For SiC (R3m), I need the biaxial strain in the (11-20) plane that brings the density to 3.246 g/cm³, within 0.004 g/cm³. The runs use PET-OMAD-S+D3(BJ) in UPET 0.3.1. Runs are possible at 0, +0.5, +1 and +1.5 % only.

I start at 0 %. It gives 3.275 g/cm³.

The value so far is too high. Since stretching a crystal usually lowers its density, I moved to +1 %, which gave 3.222 g/cm³.

Drawing a straight line through the last two results, I expect the target at about +0.55 %. At +0.5 %, the nearest setting, the result is 3.248 g/cm³.

This is close enough to 3.246 g/cm³. The search ends after three runs.